# Control of the density of TiPd3 (Cu3Au type) through the strain along [001] under uniaxial stress

Using vdW-DF-cx in SIESTA, we searched for the strain along [001] under uniaxial stress at which TiPd3 (Cu3Au type) has a density of 10.535 g/cm³, within 0.005 g/cm³. Only -1.6, -0.8, 0, +0.8 and +1.6 % are available as settings for the runs.

The first run, at 0 %, gives 10.511 g/cm³. It is known that stretching a crystal usually lowers its density. The result so far was too low, so the next setting was -1.6 %. This gave 10.555 g/cm³. A straight line through the last two runs reaches the target at about -0.87 %. The nearest available setting is -0.8 %, which gives 10.535 g/cm³. With 10.535 g/cm³ at -0.8 %, the target is met after three runs.